Which of 11 crystals of three elements had a Debye temperature of 261 K, within 20 K? To find out, we calculated the Debye temperature of one candidate at a time, using MACE-MPA-0 in MACE 0.3.16.

The following table shows the volume per atom for each candidate, taken from earlier calculations.

```
candidate         structure  volume per atom (Å³)
ZnCoTe2              P4/mmm                  21.1
SiGe2Sn               P-4m2                  25.0
VSnO4               P-42_1m                  11.4
LuGaO3     cubic perovskite                  11.0
ZrTa2Si6               C222                  15.0
NbW3Si8                Cmmm                  13.7
NiReGe         half-Heusler                  15.0
FePdPt2                Pmmm                  14.9
CoIrRu2                P3m1                  13.4
Ni4SiSn3                 Pm                  15.7
InB3N4                P-43m                   8.1
```

Our choice was guided by earlier results for crystals of three elements. In those, a larger volume per atom had mostly come with a lower Debye temperature. We started with VSnO4. Its Debye temperature was 580 K. This was too high, so next we chose a crystal with a larger volume per atom: ZnCoTe2, whose volume per atom is 21.1 Å³. It gave 234 K. The result was below the target. We therefore picked Ni4SiSn3, with a smaller volume per atom of 15.7 Å³, and got 271 K. The value lay within the tolerance, so this crystal was the one, and the search was complete after three runs.